The question is which biaxial strain in the (0001) plane brings the density of BP (wurtzite) to 2.98 g/cm³, within 0.01 g/cm³. Each run uses PET-OMat-S in UPET. The search is limited to runs at -1, -0.5, 0, +0.5 and +1 %.

A first calculation at 0 % yields 2.95 g/cm³. The current value is too low. As stretching a crystal usually lowers its density, the search steps to -1 % and obtains 3.00 g/cm³. A linear estimate from the last two runs puts the target near -0.60 %. The closest setting, -0.5 %, yields 2.97 g/cm³. That meets the target of 2.98 g/cm³ within tolerance. The search stops here, after three runs.